**Drude plasma energy of Fe (bcc) as a function of pressure**

We want the pressure that brings the Drude plasma energy of Fe (bcc) to 6.958 eV. A deviation of up to 0.010 eV is accepted. The runs use PBE, in VASP. The available settings are 0, 2, 4, 6 and 8 GPa. No others can be run.

A first calculation at 0 GPa gives 6.707 eV. The first setting was the outermost one available. Its value was too low. So the remaining choices all lie on one side. We try 4 GPa next and obtain 6.825 eV. On a straight line through the last two results, the target lies at about 8.5 GPa. At 8 GPa, the nearest available setting, we get 6.955 eV. The result falls within the tolerance. No further runs are needed.

The following table gathers the runs just described. The order is that in which they were made.

```json
[
  {"pressure (GPa)": 0, "Drude plasma energy (eV)": 6.707},
  {"pressure (GPa)": 4, "Drude plasma energy (eV)": 6.825},
  {"pressure (GPa)": 8, "Drude plasma energy (eV)": 6.955}
]
```